At which pressure does the volume per atom of CoNiRu2Si8 (P2/m) reach 14.12 Å³, within 0.02 Å³? Calculations with PBE in VASP can answer this. Runs were possible at a fixed set of settings only. These were 0, 1.5, 3 and 6 GPa.

We start at 6 GPa. The result is 13.63 Å³. The search tries 3 GPa next and gets 13.86 Å³. The reason for this choice is simple. The value was too low, and pressure lowers the volume per atom. A linear estimate from the last two results points to about −0.4 GPa. We run the closest setting, 0 GPa, and get 14.11 Å³. That is within the tolerance, and the search ends.